The density of states near the Fermi level of Co (hcp) depends on the thickness of a film with (0001) faces. Using r2SCAN in the unnamed plane-wave code, we search for the setting that brings it to 1.01 states/eV per atom, within 0.02 states/eV per atom. Calculations can be carried out only at the following settings: 6, 10.1, 14.1 and 18.1 Å.

We begin at 10.1 Å and obtain 0.81 states/eV per atom. This is too low. Since a single run does not show in which direction to proceed, a second run is made at 18.1 Å. It gives 0.69 states/eV per atom.

The value moved away from the target. The search therefore turns to 6 Å, on the other side, which gives 1.00 states/eV per atom. This agrees with the target of 1.01 states/eV per atom within the tolerance, which concludes the search after three runs.